The question is at which biaxial strain in the (001) plane the strain normal to the plane of Al4Te3Se3 (P2/m) reaches 0.56 %, within 0.06 %. I answered it with PBE+D3(BJ) calculations in VASP. We can only run the calculations at -1, -0.5, +0.5 and +1 %.

The first setting is +0.5 %. The result is -0.29 %. The value so far is too low. Since a crystal that is stretched in a plane usually gets thinner across it, the next run was -1 %, which gave 0.57 %.

That is within the tolerance of the target, so the search ends here. Between the runs, interpolation gives 0.56 % at about -0.983 %.